The task is to find the share of B replaced by Al at which the longitudinal speed of sound of BAs (zinc blende) reaches 6.0 km/s, within 0.1 km/s. PET-OMat-S calculations in UPET provide the answer. The available runs cover 0, 25, 50, 75 and 100 % and no settings in between.

The search begins at 50 %, which gives 6.4 km/s.

That lies above the target. One run cannot show which way to move, so the next run goes to 75 % and gives 6.0 km/s. The result lies within the tolerance, which ends the search after two runs.